Which biaxial strain in the (001) plane gives GeSnSeS (Pm) a mean nearest-neighbour distance of 2.5472 Å, within 0.0005 Å? Runs with r2SCAN+rVV10 in the unnamed code settle the question. Calculations are available only at the following settings: -1.5, 0, +1.5 and +3 %.

The first run, at 0 %, gives 2.5515 Å.

The result is too high, and because stretching a crystal usually moves its atoms apart, the next setting is -1.5 %. It yields 2.5470 Å.

This is within the tolerance, which ends the search after two runs.